Goal for Zr2Hf2C3N (R-3m): find the biaxial strain in the (10-10) plane at which its density reaches 9.620 g/cm³, within 0.020 g/cm³. We calculate this with PET-OMat-S in UPET. The available settings are limited to -0.8, 0, +0.8 and +1.6 %, and the answer must be sought among these.

Run 1 at 0 % gives 9.727 g/cm³. With the value too high and knowing that stretching a crystal usually lowers its density, we step over to +0.8 %. That run gives 9.616 g/cm³. This falls within the tolerance of the target, and the search ends after two runs. Between the runs, interpolation gives about +0.771 % for exactly 9.620 g/cm³.